Sought is the crystal among 12 crystals of space group P-4m2 with a band gap of 0.6 eV, within 0.1 eV. The band gap is calculated one candidate at a time with PBEsol+D3 in GPAW.

For each candidate, the volume per atom from previous calculations is shown in the table below.

| candidate | volume per atom (Å³) |
|---|---|
| GaAl3N4 | 10.74 |
| MgCdS2 | 22.98 |
| In2BiAs | 31.89 |
| ZnCdSe2 | 24.28 |
| B2PN | 8.54 |
| Al2PN | 14.65 |
| GaInP2 | 22.49 |
| GaBN2 | 8.50 |
| In2BiSb | 35.14 |
| Li2Mg2BiAs | 21.83 |
| GaInAs2 | 25.01 |
| AlSbAs2 | 26.80 |

In choosing among the candidates, use is made of the observation that, for crystals of space group P-4m2, a larger volume per atom mostly goes with a smaller band gap. The first candidate is GaBN2, with a band gap of 2.9 eV. Since the value is too high, GaInAs2 is calculated next for its larger volume per atom of 25.01 Å³. The result is 0.0 eV. A linear estimate from the last two results places the target near a volume per atom of 21.59 Å³. The closest remaining candidate, Li2Mg2BiAs at 21.83 Å³, yields 0.5 eV. With three runs made in total, this crystal is identified as the one sought.